## Dependence of the volume per atom of Sr4CaO5 (I4/m) on the share of Sr replaced by Ba

The question here is which share of Sr replaced by Ba gives Sr4CaO5 (I4/m) a volume per atom of 17.195 Å³, within 0.200 Å³. It is answered by a series of vdW-DF3-opt2 calculations in Quantum ESPRESSO 7.5. Calculations are available only at the settings 0, 25, 50, 75 and 100 %.

A first calculation at 100 % gives a value of 19.763 Å³. First run: extreme setting, value too high. Only the settings on one side remain, so 75 % comes next. Result: 18.958 Å³.

The last two results, joined by a straight line, point to about 20 %. Since the nearest available setting is 25 %, the next run is made there. It gives 17.288 Å³. The result falls within the tolerance, which ends the search after three runs.